The task is to find the biaxial strain in the (001) plane at which Hf3TiTe8 (P2/m) has a density of 8.11 g/cm³, to within 0.02 g/cm³. The calculations use PBE+D3(BJ) in VASP 6.6.1. Only the following settings are available for runs: -1.5, -0.75, 0, +0.75 and +1.5 %.

The first run, at 0 %, gives 8.02 g/cm³.

Here stretching a crystal usually lowers its density. With the value so far too low, that places the next run at -0.75 %, and the result there is 8.12 g/cm³.

We have reached the target of 8.11 g/cm³ within the tolerance, which ends the search.